Matching a wanted shear modulus within a set of crystals that contain phosphorus

Among 10 crystals that contain phosphorus, we look for one with a shear modulus of 102 GPa, to within 3 GPa. Each candidate is calculated in turn with MACE-MPA-0, using MACE 0.3.16.

Before choosing, we list the mean nearest-neighbour distance of each candidate, which earlier calculations have already provided.

| candidate | structure | mean nearest-neighbour distance (Å) |
|---|---|---|
| AlIn4As3P2 | R3m | 2.56 |
| Nb2AsP | Pmm2 | 2.56 |
| Cu3Sb2P4 | P-43m | 2.50 |
| Al4As3P | P-43m | 2.43 |
| ZnSnAsP | I2_12_12_1 | 2.47 |
| YSc3In2P5N | C2/m | 2.48 |
| Al3Ga3PN5 | Cm | 1.96 |
| GaIn3SbAs2P | Pm | 2.57 |
| B4PN3 | P-43m | 1.69 |
| BaCd2SbP | P3m1 | 2.89 |

In earlier results for crystals that contain phosphorus, the mean nearest-neighbour distance and the shear modulus mostly move in opposite directions: a larger mean nearest-neighbour distance tends to come with a lower shear modulus. This informs which candidate we take.

For YSc3In2P5N, the first candidate, the shear modulus is 41 GPa. We are below the target, so we move to a smaller mean nearest-neighbour distance and take Al3Ga3PN5 (1.96 Å). The result is 78 GPa. The value falls short, so we go to B4PN3, whose mean nearest-neighbour distance of 1.69 Å is smaller. We obtain 103 GPa. So this is the crystal in question, and no further candidates need to be checked.